## Biaxial strain in the (0001) plane needed for a given minimum direct gap in Al6Sb3As2P (P3m1)

Target for Al6Sb3As2P (P3m1): minimum direct gap of 0.412 eV, tolerance 0.006 eV. The setting varied is biaxial strain in the (0001) plane. Calculations use PBEsol in VASP. Only 0, +0.75, +1.5 and +2.25 % are open for calculation.

The first calculation, at 0 %, returns 0.424 eV. Starting at an end of the range gave a value that was too high. That leaves settings on one side only. The next run uses +1.5 % and gives 0.365 eV. The results at 0 % and +1.5 % lie on either side of the target. +0.75 % gives 0.395 eV. 0 % and +0.75 % are adjacent settings whose results enclose 0.412 eV. Neither is within tolerance, so the search stops without a match. 0 % is nearer, at 0.424 eV. By linear interpolation the target would be reached at about +0.31 %.

The table below lists every run from this entry in order of execution.

```
strain (%)  minimum direct gap (eV)
0                             0.424
1.5                           0.365
0.75                          0.395
```